Matching a desired elastic constant C11 within a set of crystals of space group Pm-3m

The task is to find, among 13 crystals of space group Pm-3m, a crystal whose elastic constant C11 is 226.23 GPa, allowing a deviation of 10.00 GPa. We calculate the candidates one after another with MACE-MPA-0 in MACE. The table below lists the mean nearest-neighbour distance of each candidate, as known from earlier calculations.

| candidate | mean nearest-neighbour distance (Å) |
|---|---|
| Ni3PbC | 2.14 |
| Ba3GeS4 | 3.14 |
| HfNb3N4 | 2.24 |
| BaCa3O | 2.88 |
| Sc3AlO | 2.38 |
| ZrIn3N4 | 2.36 |
| Sc3InO | 2.42 |
| Ba4Se3S | 3.31 |
| Ca3BiN | 2.66 |
| ScGe4Sn3 | 2.87 |
| Mn3InC | 2.16 |
| ZnNi3C | 2.03 |
| Fe3NiN | 2.03 |

To choose among the candidates, we can draw on earlier results for crystals of space group Pm-3m. In these, crystals with a larger mean nearest-neighbour distance mostly have a lower elastic constant C11.

For the first run we choose Fe3NiN, and obtain 330.12 GPa.

This is too high, so we next choose a crystal with a larger mean nearest-neighbour distance: ZrIn3N4, whose mean nearest-neighbour distance is 2.36 Å. It gives 235.40 GPa.

This is the crystal we were looking for, and the search ends here after two runs.